Which of 13 crystals that contain tellurium has a minimum direct gap of 1.08 eV, within 0.09 eV? The minimum direct gap is calculated with PBE in CP2K 2026.2, one candidate at a time. Relaxation of the structures was done separately, with r2SCAN, before the present calculations. Known values of mean atomic mass for the candidates are listed below.

```
candidate,structure,mean atomic mass (u)
K2TeOF4,Cmcm,37.2
ZnCdTe2,P3m1,108.2
WPb2TeO8,I-4,71.2
Zn5Te4Se,Imm2,91.6
MgZn2Te3,Imm2,89.6
Zn4Cd2Te3S3,Cm,80.4
MgCd4Te4S,Cm,101.6
Sc4TeSeO4,Cmmm,45.0
Ge6Sn2TeSe7,Pm,84.6
SiGeSnTe6,Cc,109.4
Pb4Te2SeS,Pm,149.4
Ge2SnTe2Se,P3m1,99.7
MgGe2TeO6,Fm-3m,39.3
```

In earlier results for crystals that contain tellurium, the mean atomic mass and the minimum direct gap mostly move in opposite directions: a higher mean atomic mass comes with a smaller minimum direct gap. The search uses this.

The first candidate is MgCd4Te4S. Its minimum direct gap comes out as 0.84 eV. Since the value is too low, the search moves to a lower mean atomic mass. Zn5Te4Se, with 91.6 u, gives 1.02 eV. This crystal is the one sought, and the search ends.